Picking a crystal from films with (0001) faces by its surface energy

Which of 10 films with (0001) faces had a surface energy of 2.1 J/m², within 0.1 J/m²? To find out, we calculated the surface energy of one candidate at a time, using PET-MAD-S 1.6 in UPET.

Earlier calculations had given us the mean nearest-neighbour distance for each candidate. The table below lists them.

| candidate | crystal structure | film | mean nearest-neighbour distance (Å) |
|---|---|---|---|
| LaAu3(0001) | P6_3/mmc | 7.1 Å | 2.935 |
| Ge3N4(0001) | P6_3/m | 7.7 Å | 1.789 |
| Zr(0001) | hcp | 5.2 Å | 3.006 |
| Na3Bi(0001) | P6_3/mmc | 8.4 Å | 3.274 |
| ZrTi3(0001) | P6_3/mmc | 4.7 Å | 2.697 |
| PtIr3(0001) | P6_3/mmc | 4.5 Å | 2.641 |
| SiO2(0001) | P3_121 | 5.5 Å | 1.567 |
| Co3Si(0001) | P6_3/mmc | 3.9 Å | 2.360 |
| Hf3Sb(0001) | P6_3/mmc | 7.7 Å | 3.059 |
| ZrCu2P2(0001) | P-3m1 | 18.3 Å | 2.354 |

Our choice was guided by earlier results for films with (0001) faces. In those, a larger mean nearest-neighbour distance had mostly come with a lower surface energy.

Our first calculation was for ZrTi3(0001), which gave 1.9 J/m². This was too low, so next we chose a crystal with a smaller mean nearest-neighbour distance: PtIr3(0001), whose mean nearest-neighbour distance is 2.641 Å. It gave 2.1 J/m². This crystal met the target of 2.1 J/m² within the tolerance, so we stopped.